Search for the biaxial strain in the (0001) plane that gives SnSe2 (CdI2 type) the wanted density

For SnSe2 (CdI2 type), the biaxial strain in the (0001) plane was sought at which the calculated density equals 5.921 g/cm³ within 0.010 g/cm³. All runs used PBE+D3(BJ) in VASP 6.6.1. At -3, -1.5, 0, +1.5 and +3 %, and at no other setting, runs could be performed.

At 0 %, the initial value is 5.982 g/cm³.

It is known that stretching a crystal usually lowers its density. With the current value too high, +3 % is chosen next and yields 5.880 g/cm³.

From a straight line through the two most recent results, the target should be met at roughly +1.8 %. At +1.5 %, the nearest available setting, the result is 5.918 g/cm³.

The result meets the target of 5.921 g/cm³ within the tolerance, which ends the search.